Tuning the minimum direct gap of Li2S (antifluorite) by pressure

The aim was to find the pressure at which the minimum direct gap of Li2S (antifluorite) reached 4.88 eV, within 0.03 eV. This was done with PBE+D2 calculations in ABINIT. Runs were possible at 0, 1.5, 3 and 6 GPa and at no intermediate or further settings.

A first run was made at 0 GPa and gave 4.25 eV.

Since the first run was at the limit of the range and gave too low a value, every remaining candidate lay on one side of it. The following run used 1.5 GPa and returned 4.42 eV.

A linear estimate from the last two runs put the target at about 5.6 GPa, so the next run was made at the nearest available setting, 6 GPa. It gave 4.90 eV.

The search was therefore finished, having reached 4.88 eV within the tolerance.